**A screen of crystals that contain tantalum by Young's modulus**

Which of 12 crystals that contain tantalum has a Young's modulus of 541.3 GPa, within 10.0 GPa? The Young's modulus is calculated for one candidate at a time. The calculations use r2SCAN in GPAW. For each candidate, the formation energy has already been calculated. The values are collected below.

```
candidate    structure  formation energy (eV/atom)
TaNbSi2         P4/mmm                      -0.148
Hf3TaC4          Pm-3m                      -1.061
TaNb         CsCl type                       0.005
TaC        zinc blende                      -0.264
TaIr3       Cu3Au type                      -0.732
TaC          NiAs type                      -0.387
TaTe4           P4/mcc                      -0.287
TaP            WC type                      -1.024
TaRu3       Cu3Au type                      -0.197
TaSi              Cmmm                      -0.223
HfTaSi2         P4/mmm                      -0.317
HfTaIr6          Fm-3m                      -0.799
```

Among crystals that contain tantalum, a higher formation energy mostly goes with a lower Young's modulus. Earlier results show this. We use it to pick the next candidate.

First comes TaRu3. Its result is 351.1 GPa.

The value falls short. So the search moves to a lower formation energy. Next is TaIr3, with -0.732 eV/atom. It yields 544.1 GPa.

This crystal meets the target of 541.3 GPa. The search is complete.